The task is to pick from 12 crystals of space group P2_1/m one whose mean nearest-neighbour distance is 2.0537 Å, to within 0.0300 Å. I run PET-OMat-S calculations in UPET for one candidate after another.

The mean atomic mass of each candidate is already known and listed below.

```
candidate  mean atomic mass (u)
Nb2Cr2CN                   52.6
CoNiRu                     72.9
Pd2SiGe                    78.4
NiPdGe2                    77.6
NiPdSi2                    55.3
ZrHfSiGe                   92.6
NiPdSn2                   100.6
Hf2GeN4                    69.4
Si2PbN4                    45.6
WMo                       139.9
HfTaSiGe                  115.0
VCo2NiSi2                  47.3
```

Among crystals of space group P2_1/m, a higher mean atomic mass has mostly gone with a larger mean nearest-neighbour distance in earlier results, and this guides my choice.

For NiPdSi2, my first candidate, I obtain 2.3512 Å.

The value is too high, so the next candidate is Si2PbN4, with a lower mean atomic mass of 45.6 u. It yields 1.7927 Å.

A straight line through the last two results puts the target at a mean atomic mass of about 50.1 u. Of the crystals left, Nb2Cr2CN comes nearest (52.6 u), and it gives 2.0341 Å.

That matches the target of 2.0537 Å within the tolerance, so I stop here.